The task is to find the strain along [001] under uniaxial stress at which the volume per atom of Si2GeO6 (C222) reaches 15.111 Å³, to within 0.004 Å³. Calculations with PBE in GPAW are used to answer it. Runs are limited to -2, -1, 0, +1 and +2 %, and no intermediate settings are available.

At +1 % the result is 15.128 Å³. Because stretching a crystal usually gives it more volume, a value that is too high points towards 0 %. That setting is run next and yields 15.109 Å³. The value falls within tolerance, which concludes the search after two runs. Interpolation between the runs suggests that 15.111 Å³ exactly corresponds to about +0.11 %.